Tuning the in-plane stress of TaNbCo6 (P4/mmm) by biaxial strain in the (100) plane

Which biaxial strain in the (100) plane gives TaNbCo6 (P4/mmm) an in-plane stress of -6.12 GPa, within 0.50 GPa? Runs with SevenNet-0 in SevenNet are used to find it. Runs are available only at -2.4, -1.2, +1.2 and +2.4 %.

At +1.2 %, the first run gives 2.00 GPa.

The last result was too high. The next setting was chosen on the side indicated by a known effect. That effect is that more stretching needs more tensile stress. With -1.2 %, the value is -2.79 GPa.

A straight line through the last two runs reaches the target at about -2.9 %. The nearest available setting is -2.4 %. It gives -6.42 GPa.

The target of -6.12 GPa is reached within the tolerance. The search ends here after three runs.